**Which of the crystals that contain tin has the wanted mean nearest-neighbour distance?**

This example searches among 12 crystals that contain tin. The goal is a mean nearest-neighbour distance of 1.8519 Å, within 0.0200 Å. Each run calculates one candidate with rigid-ion Morse in LAMMPS.

The table lists the known mean atomic mass of each candidate.

| candidate | structure | mean atomic mass (u) |
|---|---|---|
| SiGeSn2O8 | I-4m2 | 38.84 |
| SnSiO4 | P-3m1 | 35.13 |
| SrCaZrSnO6 | F-43m | 43.36 |
| Ti2GeSnO8 | R3m | 34.59 |
| BaFe2SnO6 | R32 | 46.37 |
| Si2GeSnO8 | P321 | 31.29 |
| ZrSi2SnO8 | Immm | 32.84 |
| Ca2ZrSnO6 | P4/mmm | 38.61 |
| GeSnO4 | Pmmm | 42.56 |
| Mg2SnO4 | spinel | 33.05 |
| Zr4Ti3SnO16 | Pmm2 | 36.80 |
| GeSnO4 | P-4m2 | 42.56 |

Among crystals that contain tin, a higher mean atomic mass mostly goes with a larger mean nearest-neighbour distance. This is known from earlier results, and it guides our choice.

First we calculate Ca2ZrSnO6. This gives 2.1895 Å. The result lies above the target. So we turn to ZrSi2SnO8, which has a lower mean atomic mass of 32.84 u. Its value is 1.8438 Å. This matches the target of 1.8519 Å, so this crystal is the answer.